**Control of density in HgH4C3NCl2 (P-1) by biaxial strain in the (001) plane**

We seek the biaxial strain in the (001) plane for which the calculated density of HgH4C3NCl2 (P-1) equals 3.528 g/cm³ within 0.007 g/cm³. All runs use r2SCAN+D3(BJ) in the unnamed code. Calculations are available only at the following settings: 0, +1, +2 and +3 %.

The search starts at 0 %. The result there is 3.577 g/cm³. So far the value is too high. It is known that stretching a crystal usually lowers its density. The search therefore moves to +1 %, with the result 3.528 g/cm³. This meets the target of 3.528 g/cm³ within the tolerance. The search is complete.